Calculations in VASP with PBEsol are used here. They should find the biaxial strain in the (100) plane at which La2CuO4 (I4/mmm) reaches a density of 6.83 g/cm³, within 0.01 g/cm³. The choice of settings is fixed. Calculations can be done at -0.8, 0, +0.8 and +1.6 %, and at no other values.

Run one is at +0.8 %. It yields 6.81 g/cm³. Our value is too low. Because stretching a crystal usually lowers its density, the search moves toward -0.8 %. That run gives 6.93 g/cm³. The target lies between the results at -0.8 % and +0.8 %. So 0 %, between the two, comes next. It gives 6.87 g/cm³. Between 0 % and +0.8 % lies the target, 6.83 g/cm³. These two settings are neighbours. Yet neither result is within the tolerance. The nearer one is +0.8 %, giving 6.81 g/cm³. Drawing a straight line between them, the target is reached at about +0.53 %.